Among 15 chlorine-doped crystals, one with a change in volume per atom of 3.0 %, within 0.2 %, is sought. Calculations with r2SCAN in the unnamed code are run one candidate at a time. For each candidate, earlier calculations provide the distance to the site's neighbours. These values are given in the table.

<table>
<tr><th>candidate</th><th>crystal structure</th><th>defect</th><th>mean distance to neighbours (Å)</th></tr>
<tr><td>ZnCd5Se2S4</td><td>Cm</td><td>Cl-doped, cell of 24 atoms</td><td>2.75</td></tr>
<tr><td>NbS</td><td>NiAs type</td><td>Cl-doped, cell of 36 atoms</td><td>2.73</td></tr>
<tr><td>BaRuO3</td><td>P6_3/mmc</td><td>Cl-doped, cell of 30 atoms</td><td>2.39</td></tr>
<tr><td>Nb2CN</td><td>Imm2</td><td>Cl-doped, cell of 32 atoms</td><td>2.40</td></tr>
<tr><td>ZrHf7CN7</td><td>Cm</td><td>Cl-doped, cell of 32 atoms</td><td>2.48</td></tr>
<tr><td>Zr2S</td><td>CdI2 type</td><td>Cl-doped, cell of 27 atoms</td><td>2.65</td></tr>
<tr><td>Ti3O</td><td>P-31c</td><td>Cl-doped, cell of 48 atoms</td><td>2.30</td></tr>
<tr><td>Si</td><td>Cmcm</td><td>Cl-doped, cell of 60 atoms</td><td>2.91</td></tr>
<tr><td>La2SeS</td><td>P4/mmm</td><td>Cl-doped, cell of 32 atoms</td><td>3.12</td></tr>
<tr><td>BaBe3O4</td><td>P-62c</td><td>Cl-doped, cell of 64 atoms</td><td>2.07</td></tr>
<tr><td>Ga4SnSb2Te</td><td>I-42m</td><td>Cl-doped, cell of 32 atoms</td><td>2.81</td></tr>
<tr><td>SrTiO3</td><td>P4/mmm</td><td>Cl-doped, +1.5% biaxial strain in the (001) plane, cell of 30 atoms</td><td>2.37</td></tr>
<tr><td>KBe2BO3F2</td><td>R32</td><td>Cl-doped, cell of 36 atoms</td><td>2.09</td></tr>
<tr><td>ZnCu2GeS4</td><td>Pmn2_1</td><td>Cl-doped, cell of 32 atoms</td><td>2.53</td></tr>
<tr><td>ZnAg2GeSe4</td><td>I-4</td><td>Cl-doped, cell of 32 atoms</td><td>2.71</td></tr>
</table>

Among chlorine-doped crystals, a larger distance to the site's neighbours mostly goes with a smaller change in volume per atom. This follows from earlier results and guides the search.

The search begins with Cl-doped Zr2S. Its change in volume per atom is 0.2 %. Too low. A crystal with a smaller distance to the site's neighbours is next. Cl-doped SrTiO3 has 2.37 Å and gives 4.4 %. The last two results, on a straight line, put the target near 2.46 Å in distance to the site's neighbours. The nearest remaining candidate, Cl-doped ZrHf7CN7 (2.48 Å), gives 3.0 %. This crystal is the one we looked for. The search ends here.